Which biaxial strain in the (111) plane gives BaTiO3 (cubic perovskite) a mean nearest-neighbour distance of 2.2017 Å, within 0.0020 Å? Calculations with PBE, carried out in VASP, settle this. No settings other than -2, -1, 0, +1 and +2 % can be run.

The search begins at 0 %, which yields 2.1836 Å.
So far the value is too low. The relevant fact is that stretching a crystal usually moves its atoms apart. Accordingly, +1 % is tried next. Its result is 2.1918 Å.
A linear estimate based on the two most recent runs gives about +2.2 %. The nearest setting available is +2 %, and the result there is 2.2004 Å.
This meets the target of 2.2017 Å within the tolerance. Three runs were needed in total.

The complete sequence of runs is given in the table that follows.

\begin{tabular}{lr}
\hline
strain (\%) & mean nearest-neighbour distance (Å) \\
\hline
0 & 2.1836 \\
1 & 2.1918 \\
2 & 2.2004 \\
\hline
\end{tabular}